### Searching crystals that contain magnesium for a target formation energy

The question is which of 10 crystals that contain magnesium has a formation energy of −0.5563 eV/atom, to within 0.0800 eV/atom. We answer it with PBEsol calculations in Quantum ESPRESSO, one candidate at a time.

The table below lists the mean nearest-neighbour distance of each candidate from earlier calculations.

\begin{tabular}{lr}
\hline
candidate & mean nearest-neighbour distance (Å) \\
\hline
Mg6SbAs3 (Cm) & 2.6770 \\
MgMn2Ni4Si (R-3m) & 2.3985 \\
Mg2ZrSnO6 (I4/m) & 2.0805 \\
MgCuPI (Pmm2) & 2.4182 \\
MgGaAgPt (F-43m) & 2.7421 \\
Mg2MoBrN2 (P-6m2) & 2.2066 \\
SrMg2AsP (P3m1) & 2.7260 \\
MgAlGa3CdO8 (R3m) & 1.9701 \\
Mg4ZrHfO8 (C2/m) & 2.0337 \\
MgFe2O4 (spinel) & 1.9884 \\
\hline
\end{tabular}

For crystals that contain magnesium, earlier results link a larger mean nearest-neighbour distance to a higher formation energy in most cases, which directs the search.

The search begins with MgMn2Ni4Si, which yields −0.2278 eV/atom. Since the result is too high, the next candidate has a smaller mean nearest-neighbour distance. For Mg2MoBrN2 (2.2066 Å), we obtain −0.6000 eV/atom. This crystal therefore matches the target of −0.5563 eV/atom, and the search stops after two runs.